**Which of the crystals of space group Pm-3m has the wanted density**

Problem: find a crystal among 10 crystals of space group Pm-3m with a density of 9.955 g/cm³, within 0.100 g/cm³. Method: calculate the density with rev-vdW-DF2 in Quantum ESPRESSO, candidate by candidate. We already know the mean atomic mass of each candidate. The values are these:

| candidate | mean atomic mass (u) |
|---|---|
| Mg3CdO4 | 31 |
| As | 75 |
| Mg4Se3S | 46 |
| In | 115 |
| Si | 28 |
| Sn | 119 |
| Bi | 209 |
| Sb | 122 |
| Se | 79 |
| P | 31 |

Among crystals of space group Pm-3m, a higher mean atomic mass mostly goes with a higher density, according to earlier results. We use this to choose the next candidate.

First, As is calculated. The result is 6.169 g/cm³.

The result is below the target. We therefore turn to a crystal with a higher mean atomic mass, namely Sb (122 u), and obtain 6.773 g/cm³.

This is too low, so the next candidate should have a higher mean atomic mass: Bi, with 209 u. It gives 10.020 g/cm³.

Since this result lies within the tolerance, this crystal is the one sought.